We want a crystal with a band gap of 1.080 eV, give or take 0.100 eV, from a set of 8 crystals that contain magnesium. Each candidate gets its own WC calculation in GPAW.

Earlier calculations give the mean nearest-neighbour distance for each candidate:

| candidate | mean nearest-neighbour distance (Å) |
|---|---|
| LiMg (CsCl type) | 2.97 |
| MgPd (CsCl type) | 2.73 |
| MgSnN2 (P3m1) | 2.04 |
| MgHgTeSe (P3m1) | 2.68 |
| Mg3ZnO4 (P4/mmm) | 2.11 |
| Mg2PdPt (Heusler) | 2.72 |
| Mg2GeO4 (spinel) | 1.88 |
| Mg3AsP (P3m1) | 2.62 |

The choice is guided by earlier results for crystals that contain magnesium. There, crystals with a larger mean nearest-neighbour distance mostly had a smaller band gap.

The first candidate is Mg3ZnO4. Its band gap comes out at 2.574 eV. Since the result is too high, we turn to Mg3AsP, which has a larger mean nearest-neighbour distance (2.62 Å). It gives 1.044 eV. This is the one. No further candidates are needed.